Worked example: searching crystals that contain selenium for a target lattice thermal conductivity at 300 K

Our goal is a crystal with a lattice thermal conductivity at 300 K of 7.2 W/(m K), allowing 0.6 W/(m K) either way. There are 11 crystals that contain selenium to choose from, and each calculation, done with PET-OMAD-S+D3(BJ) in UPET 0.3.1, covers one of them. Each candidate's mean atomic mass is known in advance and listed here.

```
candidate           mean atomic mass (u)
Mg8Se5S3 (I4/mmm)                   42.8
Cu2ZnSnSe4 (I-42m)                  78.4
MgZn5Se6 (Pmm2)                     68.8
CdCu2SnSe4 (I-42m)                  84.3
HgAl2Se4 (I-4)                      81.5
MgSe (rock salt)                    51.6
Zn3Te2Se (Imm2)                     88.4
Zn5Te2Se2S (R3m)                    77.2
ZnBeSe2 (Pmc2_1)                    58.1
BeSe (zinc blende)                  44.0
ZnCd2Se3 (I-4m2)                    87.9
```

To choose the next candidate, we use a trend from earlier results for crystals that contain selenium: where the mean atomic mass is higher, the lattice thermal conductivity at 300 K is mostly lower.

Starting with Mg8Se5S3, we get 8.7 W/(m K).

Too high a result points to a higher mean atomic mass, and BeSe, at 44.0 u, is calculated next, yielding 120.1 W/(m K).

This time the rule of thumb failed: BeSe took us further from the target. The mean atomic mass alone does not decide the outcome. Since the result exceeds the target, the next candidate has a higher mean atomic mass. This is ZnCd2Se3 (87.9 u), which gives 4.8 W/(m K).

This is too low, so a crystal with a lower mean atomic mass is chosen next: HgAl2Se4, with a mean atomic mass of 81.5 u. It gives 2.0 W/(m K).

The value for HgAl2Se4 went the wrong way. This shows that the mean atomic mass is only a rough guide. Being below the target, the result points to a lower mean atomic mass. For Cu2ZnSnSe4 (mean atomic mass 78.4 u), the calculation gave 6.9 W/(m K).

That matches the target of 7.2 W/(m K), so the search ends with this crystal.